### B2PN (P3m1): finding the share of P replaced by As that gives the wanted maximum zone-centre vibration frequency

The question is at what share of P replaced by As the maximum zone-centre vibration frequency of B2PN (P3m1) reaches 833 cm⁻¹, to within 6 cm⁻¹. It is answered by calculations with MACE-MPA-0 in MACE. Worth bearing in mind that runs are limited to 0, 33.3, 66.7 and 100 %.

Starting at 0 %, the result is 731 cm⁻¹.

Value too low on the first run, at the limit of the range. With only one side left to try, 33.3 % is the obvious next step. It returns 790 cm⁻¹.

The last two runs, joined by a straight line, point to roughly 58 %. Running at 66.7 %, the nearest available, gives 835 cm⁻¹.

That is near enough to 833 cm⁻¹. Search finished after three runs.